## Searching crystals that contain niobium for a chosen formation energy

The question here is which of 10 crystals that contain niobium has a formation energy of -3.135 eV/atom, within 0.100 eV/atom. The formation energy is calculated one candidate at a time with r2SCAN+D3(BJ) in the unnamed code.

The mean nearest-neighbour distance of each candidate is already known from earlier calculations and is listed in the table below.

```
candidate	structure	mean nearest-neighbour distance (Å)
TaNbS4	P-6m2	2.4688
Ca3NbVO8	Cm	1.8864
NbSeS	R3m	2.5131
NbW2S6	Cm	2.4090
Nb2WMoS8	Pmm2	2.4171
TiNb	Cmmm	2.8111
NbN	NiAs type	2.2024
SrCa3Nb2O9	P-3m1	2.0784
NbMo3C2N2	P3m1	2.1625
NbGaRhRu	P4mm	2.6120
```

The choice of candidates was guided by a trend seen in earlier results for crystals that contain niobium: those with a larger mean nearest-neighbour distance mostly have a higher formation energy. The first candidate is NbW2S6, and its formation energy comes out as -1.093 eV/atom. Since the result is above the target, a crystal with a smaller mean nearest-neighbour distance is chosen next. This is Ca3NbVO8, whose mean nearest-neighbour distance is 1.8864 Å, and it gives -3.111 eV/atom. This matches the target of -3.135 eV/atom within the tolerance, so the search among the crystals ends here.